### Tuning the lattice parameter c of SiGe (P-6m2) through the pressure

The task is to find the pressure at which SiGe (P-6m2) has a lattice parameter c of 12.913 Å. A deviation of 0.004 Å is allowed. Each run uses SCAN in VASP 6.6.1. The runs are limited to 0, 0.5, 1, 1.5 and 2 GPa.

The first setting tried is 1 GPa. It yields 12.868 Å. The last result was too low. The next step follows from the fact that pressure usually shortens the lattice parameters. We therefore try 0.5 GPa. The run gives 12.891 Å.

The last two runs give a linear estimate of about 0.02 GPa. The nearest available setting is 0 GPa. There we get 12.915 Å. The tolerance is met. The search took three runs in total.